The target is a band gap of 0.840 eV ± 0.007 eV for WSe2 (P6_3/mmc). The biaxial strain in the (0001) plane is varied and each setting is evaluated with PBE in Quantum ESPRESSO. Geometries were taken from a preceding PBE+D3(BJ) relaxation. Calculations are available only at the following settings: 0, +1.5, +3 and +4.5 %.

At 0 %, the initial calculation yields 0.865 eV. An extreme setting was tried first. Its result was too high, which leaves only the settings on one side of it. Of these, +1.5 % is run next and gives 0.853 eV. A straight line through the last two runs reaches the target at about +3.1 %. The nearest available setting, +3 %, gives 0.816 eV. No available setting reproduces 0.840 eV within the tolerance. The results for +1.5 % and +3 %, which are neighbours, lie on either side of it. Of the two, +1.5 % is closer, at 0.853 eV. A linear estimate between them gives about +2.0 %.